On the choice of strain along [1-100] under uniaxial stress for a specified uniaxial stress in ZrTaCN (P3m1)

This section determines, by calculation with PET-OMat-S in UPET, the strain along [1-100] under uniaxial stress that gives ZrTaCN (P3m1) a uniaxial stress of −8.43 GPa to within 0.90 GPa. At settings other than -2.4, -1.2, +1.2 and +2.4 %, no runs could be done.

The calculation at +2.4 % serves as a starting point and gives 8.23 GPa.

The current result is too high, and more stretching needs more tensile stress. This fixes the side on which the next setting is chosen. At +1.2 % the calculation gives 4.22 GPa.

Drawing a straight line through the two most recent results gives an estimate of about −2.6 %. At the nearest available setting, −2.4 %, the value is −8.85 GPa.

Since this value satisfies the tolerance, the search terminates after three runs.